## Matching a wanted maximum zone-centre phonon frequency without LO shift across crystals of space group P3m1

Which of 12 crystals of space group P3m1 has a maximum zone-centre phonon frequency without LO shift of 710 cm⁻¹, within 20 cm⁻¹? We calculate the maximum zone-centre phonon frequency without LO shift for one candidate at a time, with PBEsol in VASP. For each candidate, earlier calculations provide the mean nearest-neighbour distance. We list these values below.

```
candidate   mean nearest-neighbour distance (Å)
AgGaS2                                   2.4249
HfWB                                     2.2259
LiSbSe2                                  2.6403
CdPbTe2                                  2.8805
YGa3N4                                   1.9784
YAlAs2                                   2.5358
Si7SnC8                                  1.8963
Al2In2AsP3                               2.4497
Zn2AsBr                                  2.4328
Mn2TeS                                   2.4510
ZrHgCO                                   2.0361
NbVCO                                    2.1068
```

For crystals of space group P3m1, earlier results link the two properties: when the mean nearest-neighbour distance is larger, the maximum zone-centre phonon frequency without LO shift is mostly lower. We choose candidates with this in mind. We start with Zn2AsBr. The result is 259 cm⁻¹. This is too low. So we pick a crystal with a smaller mean nearest-neighbour distance: Si7SnC8, with 1.8963 Å. It gives 931 cm⁻¹. A straight line through the two latest results points to a mean nearest-neighbour distance near 2.0727 Å. The remaining candidate closest to this is NbVCO (2.1068 Å). The calculation yields 704 cm⁻¹. This is the crystal we are looking for, so the search ends.